For Cs2Te3 (Cmc2_1), which share of Te replaced by Se gives a volume per atom of 41.37 Å³, within 0.50 Å³? Each run is an r2SCAN calculation in VASP. The set of possible settings is fixed. It consists of 0, 16.7, 50, 83.3 and 100 %.

First run: 16.7 %, giving 46.46 Å³.
The result exceeds the target. To find the direction, a second run is made at 0 %. Result: 47.06 Å³.
The last change made things worse. Going the other way, the run at 83.3 % gives 39.85 Å³.
The last two runs define a straight line. It hits the target near 66 %. The run at 50 %, the nearest setting, gives 42.22 Å³.
No setting reaches 41.37 Å³ within the tolerance. The two neighbouring settings 50 % and 83.3 % give results on either side of it. Of these, 50 % is closer, with 42.22 Å³. Drawing a straight line between the results gives roughly 62 %.

For reference, all runs are shown below in order of execution.

| share replaced (%) | volume per atom (Å³) |
|---|---|
| 16.7 | 46.46 |
| 0 | 47.06 |
| 83.3 | 39.85 |
| 50 | 42.22 |